You wanted to know what biaxial strain in the (001) plane brings the density of HfGe2SnO8 (Cmm2) to 7.14 g/cm³, give or take 0.01 g/cm³. I ran MACE-MPA-0+D3(BJ) calculations in MACE to find out. We can run at 0, +0.75, +1.5 and +2.25 %, but not at anything in between or beyond those.

The first run, at 0 %, gave 7.22 g/cm³. Because stretching a crystal usually lowers its density, a value that is too high tells you which side of the range to search. I therefore went to +0.75 % and got 7.14 g/cm³. That falls within the tolerance, so no further runs were needed.